Task: find the biaxial strain in the (0001) plane at which the density of Ga2AsP (P3m1) reaches 4.830 g/cm³ within 0.020 g/cm³, using PET-OMAD-S calculations in UPET 0.3.1. The available settings are -3, -1.5, 0, +1.5 and +3 %, and no others.

The first run, at −3 %, gives 5.000 g/cm³. Because stretching a crystal usually lowers its density, a value that is too high calls for −1.5 %. Result: 4.883 g/cm³. Right direction, not far enough, so +1.5 % is next: 4.654 g/cm³. Since the target falls between −1.5 % and +1.5 %, the run at 0 % follows and gives 4.768 g/cm³. Between neighbouring settings −1.5 % and 0 % the result passes 4.830 g/cm³ without coming within the tolerance. Best: −1.5 %, 4.883 g/cm³. Interpolated estimate: about −0.8 %.